# Searching crystals of three elements for a wanted band gap

Let's search 13 crystals of three elements for one whose band gap comes to 7.107 eV, within 0.200 eV, calculating one candidate at a time with PBE0@PBE in GPAW. These calculations start from structures relaxed earlier with another method, namely PBEsol.

Already known for each candidate is its mean atomic mass, shown below.

| candidate | structure | mean atomic mass (u) |
|---|---|---|
| WMoO6 | P4mm | 47.0 |
| GaInP2 | Pmn2_1 | 61.6 |
| AlInS3 | P6_3/mmc | 47.6 |
| Ba2HfO4 | I4/mmm | 73.9 |
| SrMg2Bi2 | P-3m1 | 110.8 |
| Ga4As3P | Pc | 66.8 |
| NaBiO3 | R-3 | 56.0 |
| HfGa4O8 | C2/m | 45.0 |
| LiClO3 | Pnma | 18.1 |
| Ba4Te3S | Pm-3m | 120.5 |
| HfGe5N8 | I-4 | 46.7 |
| RbK3Cl4 | Pm-3m | 43.1 |
| GaAlSb2 | P-4m2 | 85.1 |

Earlier results for crystals of three elements show that those with a higher mean atomic mass mostly have a smaller band gap, so we use that to choose. Our first calculation is for Ba4Te3S, which comes to 2.986 eV. This undershoots. The search turns to GaInP2, whose mean atomic mass is lower at 61.6 u. The result is 2.513 eV. So GaInP2 is a step the wrong way, which tells us there's more to this than the mean atomic mass. To bring the result up, a candidate with a lower mean atomic mass is needed. The next calculation is for LiClO3, with a mean atomic mass of 18.1 u, and gives 7.389 eV. That is too high, so a crystal with a higher mean atomic mass comes next: RbK3Cl4, with a mean atomic mass of 43.1 u. It gives 7.213 eV. That matches 7.107 eV, so the search ends here after four runs.